Calculations with PBEsol, performed in the unnamed code, are used to determine the thickness of a film with (11-20) faces at which Mg4Se3S (P-6m2) attains a mean nearest-neighbour distance of 2.5065 Å, to within 0.0010 Å. The set of settings at which calculations were possible is limited to 4.5, 6.7, 8.9 and 11.1 Å.

A first run is made at 11.1 Å, giving 2.5274 Å. A value that is too high at an extreme setting leaves only one direction open. Accordingly, 6.7 Å was examined next, and it gave 2.5155 Å. Although the previous step brought the value closer to the target, it did not go far enough. The next run is made further on, at 4.5 Å, and yields 2.5069 Å. The target is thus reached within the tolerance, and the search ends here.